The task: among 8 crystals that contain oxygen, find one with a minimum direct gap of 5.57 eV, within 0.10 eV. Each candidate is calculated in turn with PBEsol0 in the unnamed plane-wave code. The geometry was not relaxed here. That step used PBE beforehand.

Known beforehand is the mean atomic mass of each candidate:

| candidate | mean atomic mass (u) |
|---|---|
| LaSc2BiO6 (P-3m1) | 53.4 |
| Sc2SiGeO7 (Cm) | 27.5 |
| YScAl2O6 (P2_1/c) | 28.4 |
| LiReO4 (Fd-3m) | 42.9 |
| ZrHfGe2O8 (Cm) | 45.2 |
| Ca2ZrSnO6 (I4/m) | 38.6 |
| Sr2MgWO6 (I4/m) | 47.9 |
| LaLu2BiO6 (P-3m1) | 79.4 |

Among crystals that contain oxygen, a higher mean atomic mass mostly goes with a smaller minimum direct gap. Earlier results show this. We use it to pick the next candidate.

1. The first candidate is LaSc2BiO6. Its minimum direct gap comes out at 3.97 eV.
2. That is too low. So a crystal with a lower mean atomic mass comes next: YScAl2O6, whose mean atomic mass is 28.4 u. It gives 5.58 eV.

The result matches 5.57 eV within the tolerance. The search among the crystals stops here.